At which pressure does the effective hole mass of HgSO4 (F-43m) reach 4.41 mₑ, within 0.07 mₑ? I answer this with TPSS calculations in VASP. The calculations start from structures previously relaxed with PBE. My calculations cover 2, 4, 6 and 8 GPa and nothing else.

I start at 4 GPa, which gives 5.14 mₑ. The value is too high. With only one run the direction is unknown, so I try 6 GPa next, which gives 4.75 mₑ.

The last two runs, joined by a straight line, point to about 7.7 GPa. I take 8 GPa as the nearest setting and obtain 4.45 mₑ. That is close enough to the target of 4.41 mₑ, and the search ends here.